### Locating a prescribed effective hole mass within crystals of space group Cm that contain phosphorus

There are 12 crystals of space group Cm that contain phosphorus to choose from. We look for one with an effective hole mass of 0.08 mₑ, within 0.01 mₑ, calculating one candidate at a time with PBEsol in GPAW. Before these calculations, the structures were relaxed with PBE.

Earlier calculations give the band gap of every candidate. These values are collected in the following table.

```
candidate      band gap (eV)
Al2Ga4SbAs2P3           0.60
Al4Ga3InAs2P6           1.24
Al2GaInAsP3             1.07
Al2Ga4Sb2AsP3           0.38
AlIn2As2P               0.40
Al4GaIn3As2P6           1.01
Al2Ga3InP6              1.22
Ga4AsP3                 1.13
Al3Ga2InP6              1.44
Ga7InAs3P5              0.75
Al7InAs3P5              1.35
Al2Ga4As3P3             0.95
```

Among crystals of space group Cm that contain phosphorus, a larger band gap has mostly gone with a larger effective hole mass in earlier results. The search uses this to choose among the candidates.

We begin with Ga7InAs3P5, which gives 0.13 mₑ. The value lies above the target. A smaller band gap is called for, and AlIn2As2P, at 0.40 eV, gives 0.08 mₑ. With this result the target is met within the tolerance. This crystal is the answer, and the search took two runs.